The goal is a formation energy of -0.270 eV/atom, within 0.060 eV/atom, among 13 crystals of space group Pm. The candidates are calculated one by one with LDA in Quantum ESPRESSO.

We start from the mean nearest-neighbour distance of each candidate, which earlier calculations provide, as shown in the following table.

| candidate | mean nearest-neighbour distance (Å) |
|---|---|
| ZrMoO5 | 1.8709 |
| Mn3AuIrMo3 | 2.5083 |
| Hf5GeN8 | 1.9844 |
| Mn3PtIrMo3 | 2.5219 |
| Nb2W3C2N3 | 2.1723 |
| ZrHfTa2Si4 | 2.5098 |
| TaVS5 | 2.2687 |
| Si2Ge3SnN8 | 1.7880 |
| AlIn7As2P6 | 2.4862 |
| Ta2W3C2N3 | 2.1769 |
| Pb2SeSO6 | 1.7993 |
| HfSi2N4 | 1.7661 |
| GaIn7As2P6 | 2.4841 |

For crystals of space group Pm, earlier results suggest that the mean nearest-neighbour distance and the formation energy mostly rise together, so those with a larger mean nearest-neighbour distance tend to have a higher formation energy. This guides the choice.

The first candidate is Ta2W3C2N3, and its formation energy comes out as -0.843 eV/atom. Because the result is too low, we choose GaIn7As2P6 next, whose mean nearest-neighbour distance of 2.4841 Å is larger. Its value is -0.221 eV/atom. This is the crystal we were looking for, so the search ends here, after two runs.